Share of Cs replaced by Tl as a control on the formation energy of CsPbBr3 (Pnma)

We sought the share of Cs replaced by Tl at which the formation energy of CsPbBr3 (Pnma) reached -1.219 eV/atom to within 0.020 eV/atom, using PBE calculations in Quantum ESPRESSO. Runs were possible only at 0, 25, 50, 75 and 100 %.

At 25 %, the first result was -1.317 eV/atom. The value was below the target, and the direction was not yet known, so we tried 0 % next. This gave -1.420 eV/atom. From a straight line through the last two points, the target lay at about 49 %. The run at 50 %, the nearest setting, gave -1.213 eV/atom. It was within the tolerance, so the search stopped there.